Here it is shown how one of 11 crystals that contain oxygen can be found with a volume per atom within 0.2 Å³ of 11.3 Å³. Each calculation is made with RPBE+D4 in VASP and covers a single candidate. For all candidates, the mean atomic mass is known in advance. It is given in the table below.

\begin{tabular}{lrr}
\hline
candidate & structure & mean atomic mass (u) \\
\hline
KTaO3 & cubic perovskite & 53.6 \\
CoO & R-3m & 37.5 \\
SnO2 & Pa-3 & 50.2 \\
BaO & rock salt & 76.7 \\
WO3 & P4/nmm & 58.0 \\
FeO & rock salt & 35.9 \\
Al2O3 & R-3 & 20.4 \\
ZnHgO2 & P4/mmm & 74.5 \\
HfO2 & Pnma & 70.2 \\
CuO & C2/c & 39.8 \\
BaZrO3 & cubic perovskite & 55.3 \\
\hline
\end{tabular}

The choice of candidates can be guided by earlier results for crystals that contain oxygen. In those, the volume per atom was mostly larger when the mean atomic mass was higher.

First, BaZrO3 is calculated, and a value of 15.1 Å³ is found. This result is too high, so a crystal with a lower mean atomic mass is chosen next: CoO, whose mean atomic mass is 37.5 u. It gives 9.4 Å³. A straight line through the last two results puts the target at a mean atomic mass of about 43.4 u. Of the remaining candidates, CuO comes nearest, with 39.8 u, and gives 10.7 Å³. The value is too low. The next candidate is therefore SnO2, whose mean atomic mass of 50.2 u is higher, and 11.3 Å³ is found for it. The target, 11.3 Å³, is met within the tolerance, so the search ends with this crystal after four runs.